This memo records a search for the strain along [010] under uniaxial stress at which FeNiB2 (Amm2) reaches a mean nearest-neighbour distance of 1.948 Å, give or take 0.001 Å. All runs use LDA in VASP. Runs are available only at -2.4, -1.2, 0, +1.2 and +2.4 %.

The first run, at 0 %, gives 1.940 Å. That is too low, and one run does not tell me which direction to go, so I tried +2.4 % next. It gives 1.928 Å. A straight line through the last two runs reaches the target at about -1.6 %. The nearest available setting is -1.2 %, which gives 1.944 Å. From the last two runs, a linear estimate points to about -2.1 %, so I chose -2.4 % as the nearest available setting. It gives 1.948 Å. This is close enough to the target of 1.948 Å, and the search ends after four runs.